Our target is a volume per atom of 28.62 Å³ for GaIn3Sb2P2 (R3m), with a tolerance of 0.07 Å³. The setting we vary is the biaxial strain in the (0001) plane, and each run uses SG4 in VASP. The workflow can run calculations only at 0, +1.2, +2.4 and +3.6 %.

We start at 0 % and obtain 28.18 Å³. The next run uses +2.4 %. It was chosen because the value so far is too low and because stretching a crystal usually gives it more volume. The result is 29.14 Å³. The linear estimate from the last two runs is about +1.1 %, so the next run is at +1.2 %, the nearest available setting. It gives 28.66 Å³. Since this is close enough to 28.62 Å³, within the tolerance, no further runs are needed. The search took three runs in total.